Search among films with (001) faces that contain silicon for a crystal with a given electron affinity

I want to find, among 8 films with (001) faces that contain silicon, one with an electron affinity of 3.2 eV, within 0.1 eV. I compute the candidates one after another with r2SCAN in GPAW.

The table below lists the band gap of each candidate, taken from earlier calculations.

| candidate | crystal structure | film | band gap (eV) |
|---|---|---|---|
| SiSn(001) | Pmma | 18.3 Å, H-capped | 0.293 |
| Al2Si2O7(001) | C2/c | 4.4 Å | 4.538 |
| SiGe2(001) | C2/c | 9.7 Å, H-capped | 1.226 |
| SiO2(001) | P4_12_12 | 8.9 Å | 4.395 |
| Si3Sn(001) | Cmcm | 8.0 Å, H-capped | 1.398 |
| SiGeO4(001) | P-42_1m | 11.2 Å | 1.646 |
| AlSiP3(001) | Pnma | 12.1 Å | 0.658 |
| Si(001) | diamond | 5.4 Å, H-capped | 2.260 |

In earlier results for films with (001) faces that contain silicon, the ones with a larger band gap have mostly shown a smaller electron affinity. This guides which candidate I try next.

The first candidate is Al2Si2O7(001), which gives 1.9 eV. With the result below the target, I go to a smaller band gap and calculate Si(001) (2.260 eV). It gives 3.3 eV. With this crystal the target is met, and I end the search after two runs.